It was to be determined at which biaxial strain in the (001) plane the volume per atom of NbMnAlCo (F-43m) comes to 12.81 Å³ within 0.01 Å³. Calculations were performed with the unnamed code at the r2SCAN level. For this search, computations are limited to the settings -1.5, -1, -0.5 and 0 %.

Initially, 0 % was used, and 12.89 Å³ was obtained. A value that is too high has been obtained up to this point. Since stretching a crystal usually gives it more volume, the setting -0.5 % is selected next, and the result is 12.81 Å³. The target of 12.81 Å³ is thus met within the tolerance, and the search is ended after two runs.